The aim was to find the pressure at which the volume per atom of LiNbO3 (R-3c) reached 10.395 Å³, within 0.030 Å³. Calculations with PBEsol in VASP 6.6.1 were used to answer this. Runs were possible only at the following settings: 0, 3, 6 and 9 GPa.

A first calculation was made at 0 GPa. The result was 10.578 Å³. The run left the value too high. As pressure lowers the volume per atom, the setting was moved to 6 GPa, and the result was 10.206 Å³. Following a straight line through the last two points, the target was expected at about 3.0 GPa. The next run, at 3 GPa, gave 10.382 Å³. With the result within the tolerance around the target of 10.395 Å³, the search was complete after three runs.